Zr2AlRh4Sb (R-3m): setting the volume per atom by biaxial strain in the (0001) plane

Our goal here: a volume per atom of 16.542 Å³ for Zr2AlRh4Sb (R-3m), within 0.030 Å³, by choosing the right biaxial strain in the (0001) plane. All runs are done with r2SCAN in the unnamed code. You can pick from -2, -1, 0, +1 and +2 %, and no other settings are possible for the runs.

Our starting point is +1 %, with a result of 16.660 Å³. A value that is too high has to be corrected, and because stretching a crystal usually gives it more volume, the correction means going to -1 %. That run gives 16.400 Å³.

A linear estimate from the last two runs points to about +0.1 %. We take 0 %, the closest available setting, and get 16.525 Å³. This is within the tolerance of the target, so the search stops here.